The task is to find, among 15 crystals that contain nitrogen, a crystal with an effective electron mass of 0.464 mₑ, within 0.010 mₑ. Candidates are calculated one at a time with WC in FLEUR. Prior to these calculations, the structures were relaxed with PBEsol.

For each candidate, the minimum direct gap from previous calculations is given in the table below.

```
candidate         minimum direct gap (eV)
GaAl3N4 (P-43m)                       3.3
YAlInN3 (P3m1)                        1.9
GaAlN2 (P-4m2)                        2.8
YSc2In2N5 (R-3m)                      1.8
YAl2InN4 (R3m)                        1.8
YSc2InN4 (R-3m)                       1.5
Sc2AlInN4 (P2/m)                      1.5
Li4NCl (R-3m)                         1.9
InBN2 (P3m1)                          0.8
GaBPN (P3m1)                          0.4
AlGa2BN4 (P-42m)                      2.9
AlB2PN2 (I-4m2)                       1.1
YSc2InN4 (P2/m)                       0.7
LuSc2InN4 (P2/m)                      0.6
Hf3N4 (I-43d)                         1.0
```

In earlier results for crystals that contain nitrogen, the effective electron mass is mostly larger when the minimum direct gap is larger. This relation is used to select the next candidate.

The search starts with AlB2PN2, which gives 0.339 mₑ. The result is too low. The next candidate, YAlInN3, has a larger minimum direct gap (1.9 eV) and gives 0.432 mₑ. Since the value falls short of the target, a crystal with a larger minimum direct gap is chosen next. This is AlGa2BN4, at 2.9 eV, which gives 0.286 mₑ. The result for AlGa2BN4 moved away from the target, contrary to the working rule, so the minimum direct gap does not determine the outcome alone. The search continues. With the result too low, the search turns to a larger minimum direct gap. GaAl3N4, with 3.3 eV, gives 0.464 mₑ. The search ends here, since this crystal meets the target within the tolerance.